Objective: find the biaxial strain in the (0001) plane at which the density of LuYAl2O6 (R32) reaches 6.84 g/cm³, within 0.02 g/cm³. Method: PBE calculations in VASP. The accessible settings are limited to -2, -1, 0, +1 and +2 %.

At +2 %, the first result is 6.53 g/cm³. Stretching a crystal usually lowers its density. With the value too low, this points to +1 % as the next setting. Result: 6.63 g/cm³.

By a linear estimate, the target lies at about -1.1 %. Running at the nearest available setting, -1 %, gives 6.84 g/cm³. The result meets the target of 6.84 g/cm³ within tolerance. The search ends after three runs.